Which pressure gives LaLuAl2O6 (P4/mmm) the mean nearest-neighbour distance we want?

I want the mean nearest-neighbour distance of LaLuAl2O6 (P4/mmm) to come to 1.9907 Å, within 0.0009 Å, and I search for the pressure that achieves this with PET-OMAD-S+D3(BJ) calculations in UPET. I can only run the calculations at 0, 2, 4 and 6 GPa, so the answer must be picked from these settings.

Starting at 0 GPa, I obtain 2.0028 Å. The value so far is too high. Since pressure usually brings the atoms closer together, I know which side to search on, and I try 4 GPa next. It gives 1.9901 Å.

That is within the tolerance, which ends the search. By interpolation between runs, the setting for exactly 1.9907 Å is about 3.81 GPa.